The question here is which of 9 crystals that contain magnesium reaches a minimum direct gap of 1.985 eV, give or take 0.090 eV. We calculated the minimum direct gap one candidate at a time, using PBEsol in FLEUR. We did not relax the structures in this step. They had already been relaxed with PBE. To guide the search, the table shows the known mean atomic mass of each candidate.

<table>
<tr><th>candidate</th><th>mean atomic mass (u)</th></tr>
<tr><td>CaMg2As2 (P-3m1)</td><td>47.7</td></tr>
<tr><td>Mg2SeS (P3m1)</td><td>39.9</td></tr>
<tr><td>MgZn3Se4 (Pmm2)</td><td>67.0</td></tr>
<tr><td>Mg5Te3Se2 (C2/m)</td><td>66.2</td></tr>
<tr><td>MgPb2SeS2 (Imm2)</td><td>97.0</td></tr>
<tr><td>Mg2ZnO3 (Immm)</td><td>27.0</td></tr>
<tr><td>MgO (wurtzite)</td><td>20.2</td></tr>
<tr><td>MgTiO3 (I4/mcm)</td><td>24.0</td></tr>
<tr><td>BaMg2As2 (P-3m1)</td><td>67.2</td></tr>
</table>

Among crystals that contain magnesium, earlier results show that a smaller minimum direct gap is mostly found where the mean atomic mass is higher. This guided our choice.

We started with MgZn3Se4, which gives 1.313 eV. This is too low, so next we tried a crystal with a lower mean atomic mass: CaMg2As2, whose mean atomic mass is 47.7 u. It gives 1.449 eV. That falls short of the target. Moving to a lower mean atomic mass, we tried Mg2ZnO3 at 27.0 u, which gives 3.227 eV. The linear estimate from the last two results is a mean atomic mass of about 41.5 u. We chose Mg2SeS, the nearest of those left at 39.9 u, and got 2.620 eV. We made four runs in total and did not find the crystal we were after. From what we have seen so far, and following the rule that guided the search, its mean atomic mass should be somewhere between 39.9 u and 47.7 u. Unfortunately, no candidate we have not tried yet lies between those two values. The best we managed was 1.449 eV, for CaMg2As2.